**Finding the pressure that gives GaAlAs2 (R3m) a chosen minimum direct gap**

The question here is at which pressure the minimum direct gap of GaAlAs2 (R3m) reaches 1.55 eV, to within 0.01 eV. We answer it with G0W0@PBEsol calculations in VASP 6.6.1. Before these calculations, the structures had been relaxed with another method, PBE. The calculations can only be run at the following settings: 0, 0.5, 1 and 1.5 GPa.

A first run at 0 GPa returns 1.44 eV. We started at the edge of the range of settings. That result was too low, which left only the settings on one side as candidates. Of these, 0.5 GPa came next, with a result of 1.50 eV. A linear estimate from the last two runs puts the target at roughly 0.92 GPa. The nearest setting available is 1 GPa, and the run there yields 1.55 eV. The value is within the tolerance, which completes the search after three runs.

For reference, all of these runs are collected in the following table, in the order they were carried out.

| pressure (GPa) | minimum direct gap (eV) |
|---|---|
| 0 | 1.44 |
| 0.5 | 1.50 |
| 1 | 1.55 |